The question considered is which share of Si replaced by Sn brings the formation energy of SiGe3 (Cm) to 0.0531 eV/atom, with a tolerance of 0.0010 eV/atom. It is answered by PBEsol calculations in GPAW. The search is restricted to the computed settings, namely 0, 33.3, 66.7 and 100 %.

Starting at 100 %, the value obtained is 0.0565 eV/atom. A value that is too high at the outermost setting leaves only one direction open. This was the outcome of the first run, and the search continued with 33.3 %, which gave 0.0482 eV/atom. On a straight line through the last two results, the target lies at approximately 73 %. At 66.7 %, the closest available setting, the value is 0.0526 eV/atom. The result is close enough to 0.0531 eV/atom, so no further runs are needed. The search took three runs.